For Sc2AlGa3N6 (P31m), we search for the share of N replaced by P that brings the density to 4.62 g/cm³, allowing a deviation of 0.07 g/cm³. All runs use MACE-MPA-0 in MACE. Only the following settings are available for runs: 0, 16.7, 50, 83.3 and 100 %.

A first calculation at 83.3 % yields 3.32 g/cm³. The value is below the target. With only one run we do not yet know the direction, so we try 16.7 % and obtain 4.36 g/cm³. A straight line through the last two runs reaches the target at about 0 %. The nearest available setting is 0 %, which gives 4.59 g/cm³. The value falls within the tolerance, so no further runs are needed. In all, the search took three runs.